### A target transverse speed of sound among crystals of space group P-4m2

Which of 12 crystals of space group P-4m2 has a transverse speed of sound of 2.2 km/s, within 0.1 km/s? The transverse speed of sound is calculated with PET-OMAD-S in UPET, one candidate at a time.

From earlier calculations, the volume per atom is known for every candidate:

| candidate | volume per atom (Å³) |
|---|---|
| GaInP2 | 22.7 |
| Al2W5Mo | 15.2 |
| Mg2AgAuSb2 | 22.5 |
| GeSn2C | 21.6 |
| MgHgTe2 | 33.9 |
| InAlSb2 | 31.7 |
| Li2Al2SiGe | 17.3 |
| GaInAsP | 24.0 |
| GaAlAs2 | 22.8 |
| GaAlP2 | 20.3 |
| AlIn5P6 | 24.5 |
| GaAlSb2 | 28.8 |

In earlier results for crystals of space group P-4m2, volume per atom and transverse speed of sound mostly move in opposite directions. A candidate with a larger volume per atom is therefore expected to have a lower transverse speed of sound.

GaInP2 comes first. Its transverse speed of sound is 2.8 km/s. The result exceeds the target, so a crystal with a larger volume per atom follows. GaAlSb2, with 28.8 Å³, gives 2.4 km/s. The last two results, joined by a straight line, reach the target at a volume per atom of about 31.8 Å³. Of those left, InAlSb2 (31.7 Å³) is closest. It gives 2.2 km/s. The search ends at InAlSb2: 2.2 km/s, after three runs.